Using PBEsol in VASP, we calculate the volume per atom of 13 crystals of space group P6_3/mmc, one at a time, until we find one at 16.73 Å³ within 0.60 Å³.

The table below lists the mean atomic mass of each candidate, which is already known.

```
candidate	mean atomic mass (u)
Nb2RuC	75
V3Pb	90
NiSb	90
NaBeP	21
CsInO2	70
AlSb	74
Mo2AlN	58
Nb2CrCo3	69
MgZn3	55
ScMnO3	30
GdCrGe3	85
NbCr2	66
RbLiTe2	87
```

Earlier results show that, for crystals of space group P6_3/mmc, the volume per atom is mostly larger where the mean atomic mass is higher. This is the rule we use to pick candidates.

The search opens with AlSb, whose calculated volume per atom is 28.05 Å³.

The result is above the target. We therefore move to a lower mean atomic mass and try ScMnO3 (30 u), which gives 10.91 Å³.

The value lies below the target, so we turn to MgZn3, whose mean atomic mass of 55 u is higher. It comes out at 15.45 Å³.

We are too low, which points to a crystal with a higher mean atomic mass. With 58 u, Mo2AlN fits, and it gives 12.58 Å³.

The result for Mo2AlN moved away from the target, against the rule of thumb, so mean atomic mass is not all that matters. The search goes on. We are too low, which points to a crystal with a higher mean atomic mass. With 70 u, CsInO2 fits, and it gives 16.71 Å³.

This is the crystal we were looking for.